### Solution: tuning the lattice parameter c of AuSi4 (Ccce) through the pressure

Problem: at which pressure does the lattice parameter c of AuSi4 (Ccce) reach 5.6017 Å, within 0.0070 Å? I answer this with PBEsol calculations in the unnamed plane-wave code. The settings available to me are 0, 2.5, 5 and 10 GPa, and nothing in between.

My first calculation is at 0 GPa, and the result is 5.6381 Å. So far the value is too high. From physics, pressure usually shortens the lattice parameters. I therefore continue with 5 GPa, and the result is 5.5660 Å.

The straight line through the last two runs crosses the target at about 2.5 GPa. I therefore calculate at 2.5 GPa, the nearest setting, which yields 5.5989 Å. This is within the tolerance, so the search ends here after three runs.